## Screening crystals that contain indium for a target maximum lasting d-shell moment

Task: among 10 crystals that contain indium, find one with a maximum lasting d-shell moment of 2.613 μB, within 0.040 μB. Method: PBEsol+DMFT. Program: w2dynamics 1.1.5 on the bands of Quantum ESPRESSO 7.5. One candidate per run. These calculations start from structures relaxed with another method, r2SCAN. The DMFT results are for the paramagnetic state at 600 K. For each candidate, earlier calculations provide the maximum instantaneous d-shell moment. These values are listed below.

| candidate | structure | max. instantaneous moment of a d shell (μB) |
|---|---|---|
| LuInCo2 | Pmma | 1.6 |
| InAu4Pd7 | P-43m | 0.7 |
| In2Ru | P4/mmm | 1.5 |
| Al2InFe3Co6 | Immm | 2.8 |
| InMo | P4/nmm | 1.8 |
| In3NiAg | P3m1 | 0.9 |
| ZrInNi4 | F-43m | 1.0 |
| V2In | I4/mmm | 1.9 |
| InAu2Pd | I-4m2 | 0.6 |
| Ti6InSn | Pm-3 | 1.7 |

Earlier data on crystals that contain indium: maximum instantaneous d-shell moment and maximum lasting d-shell moment mostly rise together. So a larger maximum instantaneous d-shell moment points to a larger maximum lasting d-shell moment. This guides the selection. Run 1 is for In3NiAg. It gives 0.012 μB. Too low. So the next candidate has a larger maximum instantaneous d-shell moment. This is Al2InFe3Co6, at 2.8 μB. Result: 2.590 μB. It matches 2.613 μB within the tolerance. The search ends with this crystal.